**Finding the strain along [111] under uniaxial stress that gives CsAu (CsCl type) a chosen volume per atom**

We asked at which strain along [111] under uniaxial stress the volume per atom of CsAu (CsCl type) reaches 33.067 Å³, to within 0.020 Å³, and answered this with LDA calculations in VASP. Only the settings -2.25, -1.5, -0.75 and 0 % are accessible in these calculations.

Starting at 0 %, we obtain 33.366 Å³.

Our value is too high. We know that stretching a crystal usually gives it more volume, so the next setting to try is −0.75 %, and it yields 33.223 Å³.

Fitting a straight line to the last two points gives an estimate of about −1.57 %. The next run is at the nearest available setting, −1.5 %, and gives 33.080 Å³.

That result lies within the tolerance, so the search stops after three runs.